The question was at which biaxial strain in the (001) plane the density of SiTe2 (Ibam) would come to 4.666 g/cm³, with a tolerance of 0.010 g/cm³. Calculations with rVV10 in the unnamed code were used to answer it. The available settings were -1.5, -0.75, 0, +0.75 and +1.5 %, and no runs were made at other values.

We started at 0 %, which gave 4.534 g/cm³.

The value at that point was too low. Since stretching a crystal usually lowers its density, the next run used −0.75 %, which gave 4.600 g/cm³.

From the last two runs, a linear estimate placed the target near −1.50 %. We used the closest available setting, −1.5 %, and obtained 4.665 g/cm³.

With 4.665 g/cm³ at −1.5 %, the target of 4.666 g/cm³ was met, after three runs.